**Selecting from crystals of two elements by their band gaps**

The task is to find, among 10 crystals of two elements, one whose band gap is 2.1 eV within 0.2 eV. Candidates are calculated one by one with HSE06, using PySCF. For the structures themselves, a prior relaxation with PBEsol was used.

As a guide, the known mean atomic mass of each candidate is collected in the table that follows.

| candidate | mean atomic mass (u) |
|---|---|
| K2S (P6_3/mmc) | 36.75 |
| InS (Pnnm) | 73.44 |
| SrF2 (fluorite) | 41.87 |
| SiSn (wurtzite) | 73.40 |
| BN (wurtzite) | 12.41 |
| BaTe (rock salt) | 132.47 |
| BaCl2 (fluorite) | 69.41 |
| Cs3Bi (Fm-3m) | 151.93 |
| CdS (NiAs type) | 72.23 |
| BaS3 (P-42_1m) | 58.38 |

Earlier results for crystals of two elements show that those with a higher mean atomic mass mostly have a smaller band gap. This trend guides the choice of candidates.

1. Calculated first, Cs3Bi has a band gap of 0.9 eV.
2. Below the target as it is, this result calls for a crystal with a lower mean atomic mass. The choice falls on BaTe, with 132.47 u, which gives 2.0 eV.

With this result inside the tolerance, the search among the crystals stops here.